Runs with PBE in Quantum ESPRESSO are used to pin down the biaxial strain in the (110) plane at which the density of MoSi2 (I4/mmm) equals 6.096 g/cm³, to within 0.020 g/cm³. Only -2, -1, 0, +1 and +2 % are on offer as run settings.

First run at 0 %: 6.209 g/cm³.

Because stretching a crystal usually lowers its density, and the current value is too high, +2 % is the setting to try next. It gives 6.007 g/cm³.

A straight line through the last two runs reaches the target at about +1.1 %. The nearest setting available is +1 %, which gives 6.107 g/cm³.

This meets the target of 6.096 g/cm³ to within the tolerance, and the search ends.

For the record, every run described above, oldest first:

| strain (%) | density (g/cm³) |
|---|---|
| 0 | 6.209 |
| 2 | 6.007 |
| 1 | 6.107 |